# How the in-plane stress of Hf3TiAl2C2 (P3m1) responds to biaxial strain in the (10-10) plane

This search looks for the biaxial strain in the (10-10) plane that brings the in-plane stress of Hf3TiAl2C2 (P3m1) to -5.04 GPa. A deviation of up to 0.50 GPa is accepted. All runs use PET-MAD-S 1.6 in UPET 0.3.1. Calculations could be carried out at -1.5, -0.75, +0.75 and +1.5 % and at no other settings.

The starting point is +1.5 %. It gives 4.41 GPa. The value obtained so far is too high. Since more stretching needs more tensile stress, the search moves to +0.75 %. This run gives 2.29 GPa.

The last two runs suggest, on a straight line, a setting of about -1.84 %. The closest available choice is -1.5 %, which gives -5.00 GPa. The tolerance is met, and the search stops after three runs.